At which share of In replaced by Al does the volume per atom of MgIn4CdS8 (F-43m) come to 22.3 Å³, within 0.2 Å³? I tried to answer this with r2SCAN calculations in VASP 6.6.1. I could only run the calculations at 0, 25, 50, 75 and 100 %, so the answer has to come from those settings.

At 0 %, the result is 22.9 Å³.
At the edge of the available range, the first setting gives a value above the target. The search is thus restricted to one side. Setting 50 % is tried next and yields 21.0 Å³.
Drawing a straight line through the last two results, I expect the target near 16 %. I ran the closest available setting, 25 %, and got 21.9 Å³.
So the target of 22.3 Å³ cannot be hit with the settings on offer. It lies between the results for the neighbours 0 % and 25 %, neither within the tolerance. The best of the two is 25 %, with 21.9 Å³. If the value changed in a straight line between them, it would reach the target at about 15 %.

Here is the full record of those runs, in the order they were made.

| share replaced (%) | volume per atom (Å³) |
|---|---|
| 0 | 22.9 |
| 50 | 21.0 |
| 25 | 21.9 |